# Finding the biaxial strain in the (0001) plane for a set band gap in MgCd2S3 (P3m1)

At which biaxial strain in the (0001) plane does the band gap of MgCd2S3 (P3m1) come to 1.150 eV, within 0.010 eV? Calculations with LDA in GPAW 26.7.0 answer this. The crystal structures come from an earlier relaxation with a different method, PBEsol. Runs are possible at 0, +1.2, +2.4 and +3.6 % only.

The search begins at 0 %, which yields 1.350 eV. The first result, from a setting at the end of the range, lies above the target. The remaining settings all lie on one side, and the search picks +1.2 % from them. This run returns 1.339 eV. The value moved toward the target without reaching it. A run further on, at +3.6 %, gives 1.150 eV. This result is close enough to 1.150 eV, and the search ends after three runs.